Target density for FeNi2Ge (P4/mmm): search over biaxial strain in the (001) plane

We search for the biaxial strain in the (001) plane that brings the density of FeNi2Ge (P4/mmm) to 9.03 g/cm³, allowing 0.02 g/cm³, using PBEsol in the unnamed code. Calculations can be done at -2, -1, 0, +1 and +2 % only, which sets the resolution of the answer.

Starting from 0 %, the calculation returns 9.13 g/cm³. So far the result is too high. It is known that stretching a crystal usually lowers its density. This points to +1 % as the next setting, which yields 9.04 g/cm³. That meets the target of 9.03 g/cm³ within the tolerance. The search ends after two runs.